The search covers 11 crystals that contain bromine, looking for a density of 3.502 g/cm³ with a tolerance of 0.100 g/cm³. Each candidate is calculated separately with PBEsol in VASP 6.6.1.

Each candidate comes with a known mean atomic mass, listed here.

| candidate | mean atomic mass (u) |
|---|---|
| RbBr (NiAs type) | 83 |
| CsAuBr3 (I4/mmm) | 114 |
| ScTlBr4 (P4/mmm) | 95 |
| Cs2RbAlBr6 (Fm-3m) | 86 |
| Ca5EuH9Br3 (P1) | 33 |
| KMgBr3 (cubic perovskite) | 61 |
| BiBrO (P4/nmm) | 102 |
| LiAuBr2 (R-3m) | 91 |
| K2LiBr3 (P-3m1) | 54 |
| Cs2AgSbBr6 (Fm-3m) | 97 |
| RbBr (P4mm) | 83 |

For crystals that contain bromine, earlier results link a higher mean atomic mass with a higher density in most cases, which indicates where to look next.

First, LiAuBr2 is calculated, giving a density of 6.926 g/cm³. This is too high, so a crystal with a lower mean atomic mass is next: K2LiBr3, with 54 u. It gives 3.039 g/cm³. From a linear estimate, the target should correspond to a mean atomic mass of about 58 u. Next is KMgBr3, whose mean atomic mass of 61 u is nearest to that, giving 3.438 g/cm³. This crystal is the one sought, which ends the search after three runs.